We searched 17 films with (0001) faces for a surface energy of 0.575 J/m² (within 0.090 J/m²). The surface energy of each candidate was computed in turn with PET-OMAD-S in UPET 0.3.1.

Each candidate's mean nearest-neighbour distance is already available from earlier calculations, and we list these values here.

| candidate | crystal structure | film | mean nearest-neighbour distance (Å) |
|---|---|---|---|
| Ge3N4(0001) | P6_3/m | 4.7 Å | 1.784 |
| Rb3Sb(0001) | P6_3/mmc | 11.1 Å | 3.676 |
| Sb(0001) | R-3m | 14.7 Å | 2.912 |
| Nb3Te4(0001) | P6_3/m | 5.5 Å | 2.713 |
| NbMo2(0001) | CdI2 type | 11.2 Å | 2.632 |
| TlMo3Te3(0001) | P6_3/m | 9.1 Å | 2.779 |
| TiC(0001) | P6_3/mmc | 8.6 Å | 2.056 |
| Ru3W(0001) | P6_3/mmc | 4.3 Å | 2.507 |
| HfCu2P2(0001) | P-3m1 | 18.2 Å | 2.327 |
| Al3In(0001) | P6_3/mmc | 5.1 Å | 2.892 |
| ZnSnO3(0001) | R-3 | 4.7 Å | 1.928 |
| MoSi2(0001) | P6_222 | 11.0 Å | 2.501 |
| Mg3P2(0001) | P-3m1 | 13.0 Å | 2.559 |
| RbMo3Te3(0001) | P6_3/m | 11.4 Å | 2.825 |
| HfSn2(0001) | P6_222 | 5.1 Å | 2.860 |
| GeO2(0001) | P3_121 | 5.7 Å | 1.701 |
| Pb(0001) | hcp | 8.8 Å | 3.443 |

Among films with (0001) faces, a larger mean nearest-neighbour distance has mostly gone together with a lower surface energy in earlier results. This trend guides which candidate we try next.

Calculating RbMo3Te3(0001) first, we find a surface energy of 0.760 J/m². Since the value is too high, the next candidate should have a larger mean nearest-neighbour distance. We chose Sb(0001), with 2.912 Å, and found 0.283 J/m². This is too low, so we turn to a crystal with a smaller mean nearest-neighbour distance: HfSn2(0001), whose mean nearest-neighbour distance is 2.860 Å. It gives 1.151 J/m². To bring the result down, we pick a crystal with a larger mean nearest-neighbour distance, namely Al3In(0001) (2.892 Å), and obtain 0.599 J/m². That result lies within the tolerance, which makes this crystal the one sought. The search took four runs in total.